The aim is the shear strain between [110] and [001] that brings the mean nearest-neighbour distance of MnInNiAu (F-43m) to 2.72 Å, within 0.01 Å. Calculations with MACE-MPA-0 in MACE 0.3.16 answer this. Runs exist for 0, +1.12, +2.25 and +3.38 % and for no other setting.

The calculation at 0 % comes first and gives 2.76 Å. The first run used an extreme setting and gave a value above the target, so only settings on one side remain. The next is +1.12 %, which gives 2.74 Å. From a straight line through the last two results, the target lies at about +2.2 %. We run at +2.25 %, the nearest setting available, and obtain 2.72 Å. The target of 2.72 Å is thus met within tolerance, after three runs.